# Search over biaxial strain in the (001) plane for a target in-plane stress of GaAs (zinc blende)

At which biaxial strain in the (001) plane does the in-plane stress of GaAs (zinc blende) reach 0.898 GPa, within 0.200 GPa? Calculations with rSCAN in GPAW answer this. The available settings are limited to -1.5, -0.75, +0.75 and +1.5 %.

The search begins at +1.5 %, which gives 1.780 GPa.

So far the value is too high. It is known that more stretching needs more tensile stress. This points to +0.75 % as the next setting. The result is 0.914 GPa.

This is within the tolerance. The search ends.